### Tuning the volume per atom of CdPb3Se3S (R3m) by biaxial strain in the (0001) plane

Objective: find the biaxial strain in the (0001) plane at which the volume per atom of CdPb3Se3S (R3m) reaches 26.50 Å³ within 0.04 Å³. Each run is a PET-OMAD-S calculation in UPET 0.3.1. Runs are available only at the following settings: -2, -1, 0, +1 and +2 %.

The first run is made at 0 % and gives 26.11 Å³. The current result is too low. It is known that stretching a crystal usually gives it more volume. Accordingly, +1 % is chosen next. Result: 26.32 Å³. A straight line through the two most recent results crosses the target at approximately +1.9 %. Calculated at +2 %: 26.52 Å³. This is within the tolerance, and the search ends.